To find the strain along [001] under uniaxial stress that brings the density of SrCu2O3 (Cmmm) to 5.42 g/cm³ (within 0.01 g/cm³), a series of r2SCAN calculations was run in VASP 6.6.1. Runs are available only at -3, -1.5, 0, +1.5 and +3 %.

Starting at 0 % yields 5.49 g/cm³.
At this stage the value is too high. Given that stretching a crystal usually lowers its density, +1.5 % is the setting to try. It returns 5.42 g/cm³.
This lies within tolerance of the target of 5.42 g/cm³, and the search ends after two runs.